### Finding the biaxial strain in the (001) plane that gives MgSb2O6 (P4_2/mnm) a set density

We want to find the biaxial strain in the (001) plane at which the density of MgSb2O6 (P4_2/mnm) reaches 5.52 g/cm³, within 0.02 g/cm³. We answer this with calculations using PBE in VASP. Only the following settings are possible for the runs: -1.5, 0, +1.5 and +3 %.

We start at 0 %. The result is 5.76 g/cm³. The value so far is too high. We know that stretching a crystal usually lowers its density. So the next run used +1.5 %. It gave 5.64 g/cm³. From the last two runs, a straight line puts the target near +3.0 %. We use +3 %, which is nearest. This gives 5.52 g/cm³. The target of 5.52 g/cm³ is met at +3 %, with 5.52 g/cm³. In total we made three runs.